For VCoSi (half-Heusler), the strain along [001] under uniaxial stress is sought at which the mean nearest-neighbour distance comes to 2.3291 Å (within 0.0008 Å). Calculations with AM05 in SIESTA 5.4.2 were used for this. Runs can only be performed at the following settings: 0, +1, +2 and +3 %.

Starting at 0 %, the result is 2.3241 Å.

The value so far is too low. Since stretching a crystal usually moves its atoms apart, the next run uses +2 %, which gives 2.3316 Å.

A linear estimate from the last two runs puts the target at about +1.3 %. The closest setting available, +1 %, was used and gives 2.3277 Å.

Neither +1 % nor +2 % gives a result within tolerance, although the target of 2.3291 Å lies between them and no setting exists in between. The nearer of the two is +1 %, at 2.3277 Å. Interpolating linearly, the target would be reached at about +1.4 %.